### Screening of films that contain tellurium for a target electron affinity

The objective was an electron affinity of 3.344 eV, within 0.040 eV, from one of 11 films that contain tellurium. Candidates were calculated one after another in GPAW with HSE06@PBE. All calculations used structures previously relaxed at the r2SCAN level. The band gap of each candidate was already known from earlier calculations and is listed below.

```
candidate,crystal structure,film,band gap (eV)
KNaTe(001),Pnma,4.6 Å,2.48
ZnCdTe2(11-20),P3m1,4.4 Å,3.19
GeTe(11-20),R3m,10.4 Å,1.02
Mg2Cd2HgTeSe4(100),C2,4.8 Å,2.10
BaTeS2(100),P-42_1m,3.6 Å,1.78
MgTe(10-10),P6_422,10.3 Å,2.67
MgTe2(110),Pa-3,5.0 Å,1.76
Cd2TeSe(010),Pmn2_1,8.9 Å,2.00
ZnCdHgTe3(11-20),P3m1,9.0 Å,1.85
MgHg2Te3(100),I-4m2,4.6 Å,2.17
Rb2TeCl6(111),Fm-3m,18.3 Å,3.39
```

Earlier results for films that contain tellurium showed that those with a larger band gap mostly had a smaller electron affinity. This trend was used to choose the next candidate.

The initial candidate, Mg2Cd2HgTeSe4(100), yielded an electron affinity of 4.122 eV. Since the value exceeded the target, MgTe(10-10) was chosen for its larger band gap of 2.67 eV. The result was 3.352 eV. This crystal matched the requirement, and the search ended after two runs.